**Searching crystals that contain nickel for a target Young's modulus**

The aim was to find, among 12 crystals that contain nickel, a crystal with a Young's modulus of 137.15 GPa within 6.00 GPa. Calculations used PET-OMat-S in UPET, one candidate after another.

Earlier calculations give the volume per atom of every candidate. These values are listed below.

```
candidate            volume per atom (Å³)
Co10NiAg (P3m1)                    11.463
Al8Fe4Co3Ni (Pm-3m)                11.687
MnCoNi3Pd3 (P-4m2)                 12.944
VZnNi (Imm2)                       12.479
Co2NiCu4Ir (P4/mmm)                11.805
CoNiPt (Imm2)                      12.566
Li2InNi (F-43m)                    14.811
Al3CoNi (R3m)                      13.612
Zn3GaNi3As (Amm2)                  13.238
HfNiPt2Si4 (Pm)                    15.499
InNi2Cu (I4/mmm)                   13.290
HfCoNiSi2 (F222)                   13.440
```

For crystals that contain nickel, earlier results show that the Young's modulus is mostly lower where the volume per atom is larger. The search made use of this.

The first calculation, for HfNiPt2Si4, gives 95.67 GPa. The value is too low. The next candidate, Li2InNi, has a smaller volume per atom of 14.811 Å³ and gives 66.53 GPa. The result for Li2InNi moved away from the target, against the rule of thumb. The volume per atom is not all that counts. To raise the result, we chose HfCoNiSi2, whose volume per atom is smaller (13.440 Å³). This gives 205.15 GPa. The result exceeds the target. Al3CoNi, with its larger volume per atom of 13.612 Å³, gives 133.72 GPa. The result is within the tolerance, so the search ends with this crystal after four runs.